Search for a prescribed formation energy among crystals of space group P-43m

The target is a formation energy of -1.0125 eV/atom within 0.0200 eV/atom. Candidates are 10 crystals of space group P-43m, calculated successively with HSE06 in VASP 6.6.1.

For guidance, the mean atomic mass of each candidate is listed:

```
candidate    mean atomic mass (u)
Zn3CuS4                     48.49
Cd3PbTe4                   131.85
Nb4Co4Si3Ge                 63.69
Ga3InAs4                    77.96
Ga3InSb4                   101.38
Ca4H7F                      15.53
K5Li3O4                     23.36
K7LiO4                      28.72
Ti4PdPt3Ge4                 97.80
Ga3InP4                     55.99
```

The choice is guided by earlier results for crystals of space group P-43m: those with a higher mean atomic mass mostly have a higher formation energy.

1. Ga3InAs4 is tried first, with a formation energy of -0.4289 eV/atom.
2. Too high. A lower mean atomic mass is needed, so K5Li3O4 (mean atomic mass 23.36 u) is calculated, giving -0.9985 eV/atom.

With this result, the crystal matching -1.0125 eV/atom is found.